Mean nearest-neighbour distance of La2AlFeO6 (R-3) as a function of biaxial strain in the (0001) plane

Calculations with PBEsol in VASP are used to find the biaxial strain in the (0001) plane at which La2AlFeO6 (R-3) attains a mean nearest-neighbour distance of 1.995 Å, to within 0.003 Å. Runs can be carried out at -3, -1.5, 0, +1.5 and +3 %, and at no other setting.

The opening run is made at 0 % and gives 2.007 Å. It is known that stretching a crystal usually moves its atoms apart. As the result so far is too high, the search moves to −3 %, where the value is 1.986 Å. A straight line through the last two runs reaches the target at about −1.7 %. The nearest available setting is −1.5 %, which gives 1.995 Å. With the result inside the tolerance, the search is complete after three runs.